Out of 10 films that contain arsenic, we want the one with an electron affinity of 3.691 eV within 0.040 eV. The electron affinity comes from PBE calculations in GPAW, done candidate by candidate.

For each candidate, the band gap is known from earlier calculations and is given in the following table.

| candidate | crystal structure | film | band gap (eV) |
|---|---|---|---|
| Al5B5As8P2(11-20) | – | 9 Å, P at the surface | 0.392 |
| Al2BAs3(11-20) | P3m1 | 7.7 Å | 0.851 |
| AlGa2Sb2As(11-20) | P3m1 | 6.5 Å | 0.221 |
| InAs(10-10) | wurtzite | 15.1 Å | 0.349 |
| LiMgAs(110) | half-Heusler | 8.8 Å | 1.476 |
| CdAs(001) | Pbca | 8.2 Å | 0.669 |
| Ga2InSbAs2(11-20) | P3m1 | 6.4 Å | 0.343 |
| Al2BiAs(11-20) | P3m1 | 8.6 Å | 1.035 |
| AlIn2AsP2(11-20) | P3m1 | 4.2 Å | 1.947 |
| Al8BiSbAs4P2(11-20) | – | 8 Å, Bi at the surface | 0.921 |

For films that contain arsenic, earlier results show an electron affinity that is mostly smaller where the band gap is larger. We let this guide which candidate to try.

1. The first candidate is Al2BAs3(11-20). Its electron affinity comes out as 4.317 eV.
2. That is too high, so next we take a crystal with a larger band gap: LiMgAs(110), whose band gap is 1.476 eV. It gives 3.067 eV.
3. A straight line through the last two results puts the target at a band gap of about 1.164 eV. Of the candidates left, Al2BiAs(11-20) comes nearest (1.035 eV), and it gives 3.688 eV.

That is within the tolerance, so this is the crystal we were looking for.